Tuning the volume per atom of BaF2 (fluorite) by pressure

We look for the pressure that brings the volume per atom of BaF2 (fluorite) to 16.70 Å³, to within 0.10 Å³, with PBEsol+D3 calculations run in SIESTA 5.4.2. Only 0, 4, 8 and 12 GPa are available as settings for the runs.

At 4 GPa, the first result is 18.12 Å³.

The value so far is too high. Since pressure lowers the volume per atom, the next setting is 8 GPa, which gives 17.38 Å³.

A straight line through the last two results points to roughly 11.7 GPa. We take 12 GPa, the nearest setting available, and get 16.75 Å³.

The result is close enough to 16.70 Å³, and the search ends here.